This section determines the biaxial strain in its plane at which Sb2TeSe2 (single layer) has a minimum optical phonon frequency of 42.0 cm⁻¹, to within 0.6 cm⁻¹, using PBE calculations in GPAW. I could run the calculations only at the following settings: 0, +1.5, +3 and +4.5 %.

A first run at +4.5 % resulted in 29.4 cm⁻¹. Since the first result, taken at the outermost setting, was too low, only one direction was left to explore. The next run used +1.5 % and returned 42.2 cm⁻¹. Since this value lies within the tolerance, no further runs were needed, and the search took two runs in total.